Selecting from crystals that contain hafnium by formation energy

Runs with r2SCAN in VASP are used to find a crystal with a formation energy of -3.1551 eV/atom, within 0.1000 eV/atom. There are 10 crystals that contain hafnium to choose from, and they are calculated one at a time. Previous calculations provide the mean nearest-neighbour distance of all candidates. The table below lists them.

```
candidate   structure  mean nearest-neighbour distance (Å)
HfFe2PbO6         R32                                 2.02
ZrHfTiGeO8        I-4                                 1.87
Ba3Sc2HfO9      P-3m1                                 2.25
HfW5N6          P-6m2                                 2.17
HfSiO4           Fmmm                                 1.72
Hf2SiSnO8        Immm                                 1.91
HfMnIrGe        F-43m                                 2.67
HfTaSi2        P4/mmm                                 2.61
Hf5CN4           I4/m                                 2.25
Zr2HfPb3S9       P3m1                                 2.53
```

Within crystals that contain hafnium, the formation energy is mostly higher where the mean nearest-neighbour distance is larger. This rule from earlier results directs the search.

The first run is for Zr2HfPb3S9. It gives -1.2442 eV/atom. The result is too high. So the search turns to a smaller mean nearest-neighbour distance. The choice is HfFe2PbO6, at 2.02 Å. Its result is -1.9776 eV/atom. This is above the target. The next crystal is HfSiO4, whose mean nearest-neighbour distance of 1.72 Å is smaller. It gives -3.2443 eV/atom. The tolerance is met. The search ends after three runs.